Task: which of 14 crystals that contain manganese has a density of 7.23 g/cm³, within 0.40 g/cm³? We calculate the density with PBEsol in VASP, one candidate at a time. We already know the mean atomic mass of all candidates. The table gives it.

| candidate | mean atomic mass (u) |
|---|---|
| ZrMn2GeO6 (R3) | 36.97 |
| MnFeCoNi9 (Amm2) | 58.16 |
| MnAl5Co2CuPt (Pm) | 56.63 |
| MnHg3 (P4/mmm) | 164.18 |
| Na4Mn4As3P (P4mm) | 47.29 |
| MnIr (P4/mmm) | 123.58 |
| Mn2SO3 (Pmc2_1) | 31.66 |
| MnCoS (P-43m) | 48.64 |
| MnSe2O6 (P2_1/c) | 34.32 |
| MnHO2 (Pmn2_1) | 21.99 |
| MnIrB2P2 (P1) | 55.12 |
| Ti2MnCrO6 (R3) | 29.87 |
| MnCdTe2 (Pmmm) | 105.64 |
| Mg2TiMnPt2O8 (C2/m) | 47.83 |

Which candidate comes next? For crystals that contain manganese, earlier results help. A higher mean atomic mass there mostly means a higher density.

The search begins with Mg2TiMnPt2O8, which gives 6.60 g/cm³. This is too low. So we pick a crystal with a higher mean atomic mass: MnAl5Co2CuPt, with 56.63 u. It gives 7.61 g/cm³. So this crystal is the one we wanted. We stop.